# On the strain along [110] under uniaxial stress required for a given transverse strain of SiGeSn2 (P-4m2)

The question considered here is which strain along [110] under uniaxial stress gives SiGeSn2 (P-4m2) a transverse strain of -0.13 %, to within 0.03 %. It is answered with r2SCAN calculations carried out in GPAW. The set of settings at which calculations were possible is limited to -1, -0.5, +0.5 and +1 %.

The starting point is +1 %, for which the calculation returns -0.29 %.

Given that the present result is too low, and given that a crystal that is stretched in one direction usually shrinks across it, the appropriate next setting is +0.5 %. It gives -0.14 %. The target is thus reached within the tolerance, and the search ends here.